# Screening crystals that contain cadmium for a target Debye temperature

Among 9 crystals that contain cadmium, the aim is a Debye temperature of 281 K within 4 K. Candidates are calculated one after another with MACE-MPA-0 in MACE 0.3.16. The mean atomic mass, already known, is listed for each candidate below.

| candidate | mean atomic mass (u) |
|---|---|
| La2CdS4 (spinel) | 74.07 |
| Zn4Cd2Se3S3 (Cm) | 68.29 |
| Cd3Pd (Cu3Au type) | 110.91 |
| ZnAl4CdO8 (F-43m) | 29.55 |
| GaCd2CuSe4 (Cm) | 84.25 |
| MgCdTe2 (P-3m1) | 97.98 |
| CdZnS2 (I-42d) | 60.48 |
| Mg2ZnCdAgAu (P-6m2) | 88.54 |
| CdCoTe2 (P-4m2) | 106.64 |

Earlier results for crystals that contain cadmium show that those with a higher mean atomic mass mostly have a lower Debye temperature. This guides the choice of candidates.

1. The search begins with La2CdS4, which gives 212 K.
2. For Zn4Cd2Se3S3, chosen for its lower mean atomic mass of 68.29 u after a result that was too low, the calculation gives 250 K.
3. A straight line through the last two results puts the target at a mean atomic mass of about 63.57 u. Of the candidates left, CdZnS2 comes nearest (60.48 u), and it gives 271 K.
4. The next candidate, ZnAl4CdO8, has a lower mean atomic mass (29.55 u), as the last result was too low. It gives 608 K.

For a target of 281 K, the expected mean atomic mass range is 29.55 u to 60.48 u, given the results so far and the rule that steered the search. Among the candidates not yet tried, none lies in it. The closest computed value is 271 K, belonging to CdZnS2.